The search ran over 12 crystals that contain hafnium, looking for a formation energy of -3.411 eV/atom within 0.100 eV/atom. Candidates were calculated one after another with LDA in GPAW.

The mean atomic mass of every candidate was already known and was listed as follows.

```
candidate	mean atomic mass (u)
SrHf2PbO6 (Amm2)	74.8
Hf4CdSnC2 (P-6m2)	121.1
HfPdPb (half-Heusler)	164.0
Sr2HfNbO6 (I4/m)	54.3
BaHfAg2Sb4 (P4mm)	127.3
ZrHf3N4 (Imm2)	85.3
HfInAu2 (Heusler)	171.8
HfMoCO (P3m1)	75.6
ZrHfC2 (P-6m2)	73.4
Hf4Si3Ge (Cmmm)	108.9
Hf2TiTaO8 (Pmm2)	59.5
HfNi2 (cubic Laves)	98.6
```

For crystals that contain hafnium, earlier results suggested that when the mean atomic mass was higher, the formation energy was mostly higher too. That steered the choice. We picked HfPdPb to start with, and it came out at -0.536 eV/atom. With the result above the target, we chose HfMoCO, which had a lower mean atomic mass at 75.6 u, and got -1.182 eV/atom. That was too high, so the next crystal had a lower mean atomic mass. It was Sr2HfNbO6, with 54.3 u, and it gave -3.459 eV/atom. That matched the target of -3.411 eV/atom, and the search ended after three runs.